The goal is a density of 4.8 g/cm³, within 0.3 g/cm³. The candidates are 11 crystals of space group Pm. We calculate them one after the other with PET-MAD-S 1.6, using UPET.

Each candidate has a known mean atomic mass. You find it in the following table.

```
candidate	mean atomic mass (u)
ZrIr3Si3Ge	103.10
Rb3KCl2F2	50.55
ScVAlAs	49.45
Ga2In2SbP3	72.97
Zr3HfSi2Ge2	81.70
Zr4GeBi7	158.37
HfTa3Si4	104.21
Zr2TiTaSi4	65.45
In4BiSbP2	106.50
HfTiSi2O8	34.21
Si10GeSn	39.35
```

For crystals of space group Pm, earlier results show that a higher mean atomic mass mostly goes with a higher density. We use this to pick the next candidate.

1. The search begins with Zr3HfSi2Ge2, which gives 7.5 g/cm³.
2. The result is too high, so we go to a lower mean atomic mass. The next candidate is ScVAlAs (mean atomic mass 49.45 u). We get 4.9 g/cm³.

So this crystal is the one we wanted. We stop.